Target: a strain normal to the plane of 2.1 % for Ge6Te5Se (Cm), within 0.2 %. Setting varied: biaxial strain in the (001) plane. Method: r2SCAN in VASP. The data set covers -2, -1, +1 and +2 % and no other settings.

Run 1 is at −1 %. The result is 0.9 %. The last value was too low. It is known that a crystal that is stretched in a plane usually gets thinner across it. The next run therefore uses −2 %, and the result is 2.0 %. That is within the tolerance. In total the search took two runs.